The mean nearest-neighbour distance of ZnCdSi (P-6m2) is to reach 2.5931 Å, within 0.0040 Å, by choice of the pressure. Runs use PBE in VASP. No settings other than 0, 4, 8 and 12 GPa are available for runs.

The search starts at 12 GPa, with a result of 2.5353 Å.

The value so far is too low. Since pressure usually brings the atoms closer together, the next run uses 4 GPa, which gives 2.5908 Å.

This meets the target within the tolerance. The search ends after two runs.